### Which biaxial strain in the (001) plane gives the wanted mean nearest-neighbour distance for Al3CoPtRu (P4mm)

To find the biaxial strain in the (001) plane that gives Al3CoPtRu (P4mm) a mean nearest-neighbour distance of 2.509 Å (within 0.004 Å), I ran VASP 6.6.1 with PBEsol at several settings. Keep in mind that the settings are limited to -3, -1.5, 0, +1.5 and +3 %.

At +3 %, the result was 2.565 Å. We are too high at this point. It is known that stretching a crystal usually moves its atoms apart. That points to 0 %, which gives 2.524 Å. A straight line through the two latest results hits the target near -1.1 %. The nearest setting is -1.5 %, and there the result was 2.507 Å. This lies within the tolerance of the target. The search took three runs.